Calculations with PBE in CP2K 2026.2 are used to search 11 films with (010) faces. The target is an electron affinity of 4.542 eV, with a tolerance of 0.100 eV. One candidate is calculated at a time. The geometries were not relaxed with the same method. They had been relaxed with PBEsol in advance.

Each candidate's band gap is available from earlier calculations. These values appear in the table that follows.

| candidate | crystal structure | film | band gap (eV) |
|---|---|---|---|
| Sc5Al5In10Sb4N16(010) | – | 8 Å, Sb at the surface | 0.9 |
| GaInN2(010) | Pmc2_1 | 11.7 Å | 0.6 |
| SiGe3Sn2(010) | Cm | 4.2 Å, H-capped | 1.8 |
| SrTaNO2(010) | Pmc2_1 | 11.5 Å | 1.9 |
| Si3Sn(010) | Fmm2 | 19.2 Å, H-capped | 0.5 |
| PdPtSe4(010) | P2_1/c | 5.9 Å | 1.0 |
| Pb2Bi2Te5(010) | Cm | 6.3 Å | 1.0 |
| Sc2TiSiO7(010) | Cm | 8.7 Å | 3.9 |
| SiGe4Sn(010) | Imm2 | 6.2 Å, H-capped | 1.0 |
| LiYO2(010) | P2_1/c | 12.2 Å | 3.1 |
| KY2AgO4(010) | C2/m | 6.8 Å | 2.6 |

For films with (010) faces, earlier results indicate that the band gap and the electron affinity tend to move in opposite directions. This informs which candidate to try.

A first calculation, for Sc5Al5In10Sb4N16(010), gives an electron affinity of 4.396 eV. This is too low. The next candidate should have a smaller band gap. We take GaInN2(010), with a band gap of 0.6 eV. It gives 4.537 eV. With this result the target is met. The search ends here.